Here is the question. At which pressure does the volume per atom of Si5GeN8 (R-3m) reach 8.54 Å³, within 0.02 Å³? We answer it with PBEsol calculations in GPAW 26.7.0. There are runs at 0, 3, 6, 9 and 12 GPa. Those are the only settings we can use.

The search begins at 0 GPa, which gives 8.64 Å³. Right now we are too high. From physics, pressure lowers the volume per atom. So the next run should use 3 GPa. That run gives 8.55 Å³. This meets the target 8.54 Å³ within the tolerance. No more runs are needed.